### Determination of the share of Li replaced by Na yielding a specified band gap for LiO (P6_3/mmc)

A band gap of 4.445 eV, within 0.030 eV, was sought for LiO (P6_3/mmc) by varying the share of Li replaced by Na. All runs were performed with HSE06 in VASP. The structures used had been relaxed beforehand with PBEsol. No settings other than 0, 25, 50, 87.5 and 100 % can be used in the calculations.

The search was begun at 100 %, where 3.878 eV was obtained. Since the first run, at the outermost setting, gave too low a value, only one direction was left open. Accordingly, 87.5 % was examined next, and 4.017 eV was obtained. A linear estimate from the last two runs places the target near 49 %. The run was made at 50 %, the closest setting available, and gave 4.185 eV. Since the last step approached the target without reaching it, the setting was moved further, to 0 %, yielding 4.451 eV. With this, the target was reached to within the tolerance after four runs in total. Exactly 4.445 eV would be obtained at about 1.1 %, according to interpolation between the runs.

The calculations described above are collected in the table that follows, in the order in which they were made.

```
share replaced (%)  band gap (eV)
100                         3.878
87.5                        4.017
50                          4.185
0                           4.451
```